**Zr6FeTe2 (P-62m): finding the biaxial strain in the (0001) plane that gives the wanted density of states near the Fermi level**

For Zr6FeTe2 (P-62m), which biaxial strain in the (0001) plane gives a density of states near the Fermi level of 0.725 states/eV per atom? A result within 0.010 states/eV per atom counts. We find out with PBE in Quantum ESPRESSO 7.5. Keep the available settings in mind. They are -3, -1.5, 0, +1.5 and +3 %, and nothing in between.

Our first setting is 0 %. It gives 0.821 states/eV per atom.

We are above the target, but one run gives no direction. The second run, at +3 %, gives 0.720 states/eV per atom.

That falls within the tolerance. We are done after two runs.

An interpolation between the runs puts exactly 0.725 states/eV per atom at roughly +2.85 %.